This record covers a search among 12 crystals with the zinc-blende structure for a minimum direct gap of 4.44 eV within 0.20 eV. The minimum direct gap of each candidate was calculated individually, using HSE06 in PySCF. The crystal structures had been relaxed with PBEsol beforehand. The mean atomic mass was known for each candidate in advance:

| candidate | mean atomic mass (u) |
|---|---|
| BN | 12 |
| TiGe | 60 |
| ZnS | 49 |
| CdSe | 96 |
| GaN | 42 |
| ZrC | 52 |
| BP | 21 |
| CuI | 95 |
| BAs | 43 |
| BSb | 66 |
| GaP | 50 |
| AuI | 162 |

The candidates were ordered using a trend found in earlier results for crystals with the zinc-blende structure: those with a higher mean atomic mass mostly had a smaller minimum direct gap.

The first candidate was AuI, with a minimum direct gap of 0.23 eV. Too low. The next candidate, CuI, had a lower mean atomic mass (95 u) and gave 2.27 eV. Drawing a straight line through the last two points gave a mean atomic mass of about 24 u. BP, with 21 u, was nearest among those left and yielded 4.39 eV. The result met the target of 4.44 eV within the tolerance, so this was the crystal being sought.